Using SevenNet with SevenNet-0, the search determines the pressure at which the volume per atom of Ti2CN (P4/mmm) equals 9.64 Å³, within a tolerance of 0.01 Å³. The available settings are 0, 2, 4, 6 and 8 GPa, and runs at any other setting are not possible.

The first run, at 0 GPa, gives 9.85 Å³. The value obtained so far is too high. Because pressure lowers the volume per atom, the search moves to 4 GPa, which gives 9.71 Å³.

Drawing a straight line through the two most recent results puts the target near 6.0 GPa, so the next run uses the closest available setting, 6 GPa, and obtains 9.64 Å³. Since the result falls inside the tolerance, the search is complete after three runs.